### The share of O replaced by S that gives Li2SnO3 (Cmc2_1) a chosen bulk modulus

For Li2SnO3 (Cmc2_1), the aim is to locate the share of O replaced by S at which the bulk modulus equals 54.1 GPa within 0.9 GPa. The runs below were done with MACE-MPA-0+D3(BJ) in MACE. For this question the available runs cover 16.7, 66.7, 83.3 and 100 % only.

The first run, at 66.7 %, gives 42.5 GPa. That falls short of the target, but one run alone does not reveal the direction to take. A second run at 83.3 % yields 40.0 GPa.

That moved away from the target. Going to the other side, to 16.7 %, gives 54.2 GPa. With this the result falls inside the tolerance, so no further runs are needed. An interpolation between the runs places the exact value of 54.1 GPa at roughly 17.1 %.